We look for the pressure that brings the lattice parameter c of MgAl2C2 (P-3m1) to 5.8263 Å (tolerance 0.0080 Å), calculating with PBE in CP2K 2026.2. Calculations can be done at 0, 2, 4 and 8 GPa and at no other setting.

We start at 0 GPa and get 5.8745 Å. We are too high at the moment. Since pressure usually shortens the lattice parameters, 4 GPa is the sensible next step. It comes out at 5.7928 Å. The last two runs, joined by a straight line, point to about 2.4 GPa. So the next run is at 2 GPa, the nearest setting available, and it gives 5.8317 Å. That is within the tolerance, so the search stops here.